To find a maximum gap near the Fermi level of 0.640 eV, within 0.020 eV, among 9 tungsten-doped crystals, we calculate the maximum gap near the Fermi level of single candidates in turn, with rev-vdW-DF2 in VASP 6.6.1. The distance to the site's neighbours of each candidate is known from earlier calculations and is listed below.

```
candidate  crystal structure                                                             defect  mean distance to neighbours (Å)
MoSe2               P6_3/mmc                                          W-doped, cell of 24 atoms                            2.542
MoTe2               P6_3/mmc  W-doped, +2% biaxial strain in the (0001) plane, cell of 24 atoms                            2.747
Mo4Se5S3                P3m1                                          W-doped, cell of 36 atoms                            2.479
MoO3                  P2_1/m                                          W-doped, cell of 32 atoms                            1.853
Mo2SeS3                 Imm2                                          W-doped, cell of 24 atoms                            2.487
Mo4Te7Se                P3m1                                          W-doped, cell of 36 atoms                            2.731
MoTeSe                 P-6m2                                          W-doped, cell of 24 atoms                            2.564
Mo4Se7S                 P3m1                                          W-doped, cell of 36 atoms                            2.539
ReNCl4                    I4                                          W-doped, cell of 24 atoms                            1.768
```

For tungsten-doped crystals, earlier results suggest that distance to the site's neighbours and maximum gap near the Fermi level mostly move in opposite directions. A candidate with a larger distance to the site's neighbours is therefore likely to have a smaller maximum gap near the Fermi level, and we choose accordingly.

1. Our first candidate, W-doped Mo2SeS3, has a maximum gap near the Fermi level of 0.833 eV.
2. This is too high, so we turn to a crystal with a larger distance to the site's neighbours: W-doped Mo4Te7Se, whose distance to the site's neighbours is 2.731 Å. It gives 0.456 eV.
3. By a straight-line estimate, we want a distance to the site's neighbours of about 2.612 Å. The remaining candidate closest to this is W-doped MoTeSe, at 2.564 Å, and it gives 0.607 eV.
4. The last two results, joined by a straight line, reach the target at a distance to the site's neighbours of roughly 2.528 Å. W-doped Mo4Se7S, with 2.539 Å, is the nearest candidate left, and its result is 0.654 eV.

This crystal meets the requirement, which completes the search.